Screening crystals that contain gallium for a wanted band gap

Which of 13 crystals that contain gallium has a band gap of 0.75 eV, within 0.06 eV? To answer this, candidates are calculated one after another with HSE06 in VASP 6.6.1. Before these calculations, the structures were relaxed with a different method, PBEsol.

The following table gives the known mean atomic mass of each candidate.

```json
[
  {"candidate": "Ga3In3As2P4 (Cm)", "mean atomic mass (u)": 68.95},
  {"candidate": "AlGaSbN (Pmm2)", "mean atomic mass (u)": 58.12},
  {"candidate": "GaInSbP (R3m)", "mean atomic mass (u)": 84.32},
  {"candidate": "AlGaInBP4 (Cm)", "mean atomic mass (u)": 43.28},
  {"candidate": "AlGa3Sb4 (Pm)", "mean atomic mass (u)": 90.40},
  {"candidate": "Al3GaSb3P (Cm)", "mean atomic mass (u)": 68.37},
  {"candidate": "GaAgO2 (R-3m)", "mean atomic mass (u)": 52.40},
  {"candidate": "Al3GaSbAs3 (Ima2)", "mean atomic mass (u)": 62.15},
  {"candidate": "Al3GaAs2P2 (P3m1)", "mean atomic mass (u)": 45.31},
  {"candidate": "Al2Ga2Bi2SbP (C2)", "mean atomic mass (u)": 95.51},
  {"candidate": "Al2GaAs2P (Imm2)", "mean atomic mass (u)": 50.75},
  {"candidate": "ScGaN2 (Pmmn)", "mean atomic mass (u)": 35.67},
  {"candidate": "Sc4GaN5 (R-3m)", "mean atomic mass (u)": 31.96}
]
```

For crystals that contain gallium, earlier results show that a higher mean atomic mass mostly goes with a smaller band gap, and the choice of candidates followed this trend.

We start with Al2GaAs2P, which gives a band gap of 2.13 eV.

The value lies above the target. The next candidate, AlGa3Sb4, has a higher mean atomic mass of 90.40 u and gives 0.89 eV.

A straight line through the last two results puts the target at a mean atomic mass of about 94.88 u. Of the remaining candidates, Al2Ga2Bi2SbP comes nearest (95.51 u), and it gives 0.70 eV.

The result matches the target of 0.75 eV within the tolerance, so this crystal is the one sought.